### Search over biaxial strain in the (0001) plane for a wanted mean nearest-neighbour distance in SiC (P6_3mc)

Runs with LDA in ABINIT 10.8.3 are to find the biaxial strain in the (0001) plane at which the mean nearest-neighbour distance of SiC (P6_3mc) is 1.8807 Å, within 0.0010 Å. Settings other than -1, -0.5, 0, +0.5 and +1 % cannot be run.

At 0 % the result is 1.8712 Å. Value too low. Because stretching a crystal usually moves its atoms apart, the search moves to +0.5 %. Result: 1.8775 Å. Still short of the target. Continuing to +1 % gives 1.8808 Å. This lies within tolerance. No further runs are needed.